Goal: an ionisation energy of 5.9 eV ± 0.1 eV among 9 sheets that contain zirconium. Candidates are calculated one by one (r2SCAN, VASP). Band gap for each candidate, from earlier calculations:

```
candidate   band gap (eV)
Zr2HfTiS8           1.143
ZrHf3S8             1.606
ZrBr2               0.721
ZrHfPtS6            1.688
Zr2PtSe6            1.009
ZrTiSe2S2           0.204
ZrSnSe4             0.000
ZrHf3Se6S2          0.985
ZrSn2Se5S           0.728
```

For sheets that contain zirconium, earlier results link a larger band gap mostly to a higher ionisation energy. The next candidate is picked accordingly.

ZrHf3Se6S2 comes first and yields 6.1 eV.

The result is too high. ZrSn2Se5S, with the smaller band gap of 0.728 eV, follows and gives 6.3 eV.

ZrSn2Se5S moves away from the target, so band gap is not the only factor. Continuing. To come down, the search turns to a smaller band gap: ZrTiSe2S2 (band gap 0.204 eV) yields 5.9 eV.

This matches 5.9 eV within the tolerance, so this crystal is the one looked for.